Sought: a crystal among 13 crystals of space group P-4m2 with a maximum zone-centre phonon frequency without LO shift of 440 cm⁻¹, to within 20 cm⁻¹. Calculations use PBEsol in VASP 6.6.1, one candidate after another. Earlier calculations give the bulk modulus of each candidate, as listed below.

```json
[
  {"candidate": "GaIn2As2P", "bulk modulus (GPa)": 62.7},
  {"candidate": "MgCdTe2", "bulk modulus (GPa)": 38.7},
  {"candidate": "SiC3", "bulk modulus (GPa)": 289.2},
  {"candidate": "AlIn3Sb4", "bulk modulus (GPa)": 44.6},
  {"candidate": "Hg2TeS", "bulk modulus (GPa)": 49.3},
  {"candidate": "Si3Sn", "bulk modulus (GPa)": 75.7},
  {"candidate": "Si7C", "bulk modulus (GPa)": 108.0},
  {"candidate": "Zn4Te3Se", "bulk modulus (GPa)": 53.5},
  {"candidate": "Zn2TeS", "bulk modulus (GPa)": 61.6},
  {"candidate": "In2PN", "bulk modulus (GPa)": 91.2},
  {"candidate": "ZrHfO4", "bulk modulus (GPa)": 198.8},
  {"candidate": "MgZnTe2", "bulk modulus (GPa)": 42.7},
  {"candidate": "Cd2TeS", "bulk modulus (GPa)": 50.1}
]
```

Earlier results for crystals of space group P-4m2 link bulk modulus and maximum zone-centre phonon frequency without LO shift: where the bulk modulus is higher, the maximum zone-centre phonon frequency without LO shift is mostly higher. This rule guides the search. Calculated first, Si7C gives a maximum zone-centre phonon frequency without LO shift of 568 cm⁻¹. The result is too high. Next is GaIn2As2P, whose bulk modulus is lower at 62.7 GPa, and it gives 325 cm⁻¹. A linear estimate puts the target near a bulk modulus of 84.1 GPa, so In2PN, the nearest remaining at 91.2 GPa, comes next. The result is 431 cm⁻¹. It is therefore the crystal that was sought, and no further candidates need checking.